Goal: find which of 10 films that contain iron comes to a net spin moment per atom of 1.217 μB, within 0.060 μB. I ran PBEsol in Quantum ESPRESSO, one candidate after another. The density of states near the Fermi level of each candidate is already known from earlier calculations, and I list it in the table below.

```
candidate	crystal structure	film	DOS within 0.2 eV of the Fermi level (states/eV per atom)
Mn2FeNi(110)	P4mm	3.5 Å	0.89
FeSiGe(010)	Ima2	8.5 Å	0.62
Fe3Ni2Pt(100)	Pmma	7.3 Å	1.00
FeGe(10-10)	P6/mmm	14.1 Å	0.70
VAlFeCo(110)	F-43m	8.0 Å	0.81
FePd(10-10)	NiAs type	7.0 Å	0.81
FeNi3(100)	Pmmn	6.0 Å	1.17
FeCo2(0001)	–	12 Å, Co at the surface	1.22
Fe2O3(0001)	R-3c	8.8 Å	0.77
MgFeCoO3(001)	–	13 Å, Co at the surface	0.71
```

Among films that contain iron, a higher density of states near the Fermi level has mostly gone with a larger net spin moment per atom in earlier results, so I let that guide which candidate to try.

I began with FeGe(10-10) and got 0.764 μB. Too low. I moved to VAlFeCo(110), whose density of states near the Fermi level is higher at 0.81 states/eV per atom, and got 0.048 μB. For VAlFeCo(110) the value went the wrong way despite its density of states near the Fermi level. The rule of thumb does not hold every time, and I carried on. To bring the value up I chose FeNi3(100), with a higher density of states near the Fermi level (1.17 states/eV per atom). It gives 1.220 μB. That matches the target of 1.217 μB within the tolerance, so this crystal is the one, found after three runs.